The density of Al3Co2CuRu2 (P2/m) should come to 7.778 g/cm³, give or take 0.020 g/cm³. We vary the biaxial strain in the (001) plane and compute the density with PBE in VASP 6.6.1. The search is limited to -1.5, 0, +1.5 and +3 %. Runs at other settings are not possible.

The first run, at 0 %, gives 7.681 g/cm³.

The current value is too low, and stretching a crystal usually lowers its density. We therefore try -1.5 % and get 7.778 g/cm³. This is within the tolerance, so the search ends.